Among 8 crystals that contain cobalt, a crystal with a density of states near the Fermi level of 1.059 states/eV per atom, within 0.020 states/eV per atom, was sought. The density of states near the Fermi level was calculated for one candidate at a time with rev-vdW-DF2 in VASP. Structural relaxation was carried out beforehand with r2SCAN.

For all candidates, the mean atomic mass is already known and is given in the following table.

```
candidate      structure  mean atomic mass (u)
Al4CoNiRu2        I4/mmm                    53
CoNi2PdSi4            Pm                    49
Nb3Co3Si2GeSn         Pm                    70
V2CoSe4             C2/m                    68
Co4W                I4/m                    84
FeCo4Ni4          I4/mmm                    58
Co7Ir3              P3m1                    99
Co2Sn3Pb            Fmm2                   114
```

Earlier results for crystals that contain cobalt show that those with a higher mean atomic mass mostly have a higher density of states near the Fermi level. This trend guided the choice of candidates. First, CoNi2PdSi4 was calculated. The result is 0.265 states/eV per atom. The value lies below the target. Co7Ir3, whose mean atomic mass is higher at 99 u, was calculated next and gives 1.070 states/eV per atom. This crystal meets the criterion, and the search stops here.